This entry records a search for the share of Pb replaced by Sn at which MgPbSeS (R3m) attains a volume per atom of 23.666 Å³ to within 0.040 Å³, using PBE in VASP. For this question the available runs cover 0, 33.3, 66.7 and 100 % only.

Starting at 0 %, the calculation gives 23.855 Å³.

Too high at the extreme setting, so the next run moves inward. At 66.7 % the result is 23.409 Å³.

A linear estimate from the last two results puts the target near 28 %, so the next run is at 33.3 %, the closest setting available, and gives 23.664 Å³.

The result lies within the allowed deviation from the target, so the search ends after three runs.